**A crystal with a set change in volume per atom, sought among point defects in crystals that contain antimony**

Which of 16 point defects in crystals that contain antimony has a change in volume per atom of -0.830 %, to within 0.200 %? To answer this, the change in volume per atom is calculated for one candidate at a time, with PBE in GPAW. The table below lists the distance to the site's neighbours of each candidate, taken from earlier calculations.

```
candidate   crystal structure                                                              defect  mean distance to neighbours (Å)
AlGaSbAs                  R3m  Se-doped, +2% biaxial strain in the (0001) plane, cell of 28 atoms                             2.67
GaSb              zinc blende                                          Pb-doped, cell of 32 atoms                             2.95
Ga2SbAs                 P-4m2                                          Zn-doped, cell of 32 atoms                             2.56
Si3Sb4                  I-43d                                                            16.7% Ga                             2.72
Ga3SbAs2                 P3m1                                                             3.7% Pb                             2.80
Al4SbAs2P                P3m1                                          Sn-doped, cell of 32 atoms                             2.61
Cu2BiSb                 P-6m2                      25% Cd, −2% biaxial strain in the (0001) plane                             2.75
Al3Sb2As                 P3m1                                          Sn-doped, cell of 24 atoms                             2.79
InB3Sb2P2                  Pm                                                              25% Se                             2.03
Tl3SbTe3                  R3m                                                            16.7% Zn                             3.91
InSb              zinc blende                                          Sn-doped, cell of 32 atoms                             2.82
GaIn2Sb3                   Pm                                                              25% Pb                             3.00
NiSbS                   P2_13                                          Cu-doped, cell of 24 atoms                             2.55
K3SbSe4                   R3c                                          Sn-doped, cell of 32 atoms                             2.56
AlGa2SbAs2               P3m1                                          Pb-doped, cell of 24 atoms                             2.83
Cu3SbS4                 I-42m                                                            8.33% Zn                             2.37
```

For point defects in crystals that contain antimony, previous results indicate that the change in volume per atom is mostly larger where the distance to the site's neighbours is larger. The search makes use of this when choosing the next crystal.

The first candidate is Pb-doped GaSb, whose change in volume per atom comes out as 2.574 %. That is too high, so the next candidate is a crystal with a smaller distance to the site's neighbours: InB3Sb2P2 with 25% Se, whose distance to the site's neighbours is 2.03 Å. It gives -0.761 %. This crystal meets the requirement, and the search is complete.